## Picking one of the crystals that contain mercury by its formation energy

Among 11 crystals that contain mercury, one with a formation energy of -0.126 eV/atom is wanted. Results within 0.020 eV/atom count as a match. The formation energy comes from LDA calculations in SIESTA, done for one candidate after another. Earlier calculations provide the mean nearest-neighbour distance of all candidates. These values are listed below.

| candidate | structure | mean nearest-neighbour distance (Å) |
|---|---|---|
| Zn5HgSe6 | Pm | 2.4526 |
| MgZnHgS3 | P3m1 | 2.3949 |
| Hg4TeSe2S | Cm | 2.5987 |
| HgCdTe2 | P3m1 | 2.7898 |
| Zn2HgSe3 | Immm | 2.6334 |
| Cu2HgSiS4 | Pmn2_1 | 2.2187 |
| HgSn2PbTe3Se | Amm2 | 2.8998 |
| HgSe | I4/mmm | 2.7664 |
| MgHg3Se2S2 | Cm | 2.5060 |
| Cd4HgS5 | Imm2 | 2.4876 |
| CdHg3Te4 | P-43m | 2.8036 |

We use a trend to guide the search. For crystals that contain mercury, earlier results link a larger mean nearest-neighbour distance to a higher formation energy in most cases.

For the first run, I chose Zn5HgSe6. Its calculated formation energy is -0.489 eV/atom. Since the value is too low, the search moves to a larger mean nearest-neighbour distance. The next candidate is HgSe, with 2.7664 Å. It gives -0.159 eV/atom. A linear estimate from the last two results gives a mean nearest-neighbour distance of about 2.7978 Å. The closest remaining candidate is CdHg3Te4, at 2.8036 Å. Its result is -0.115 eV/atom. This crystal meets the target. No further candidates need to be checked.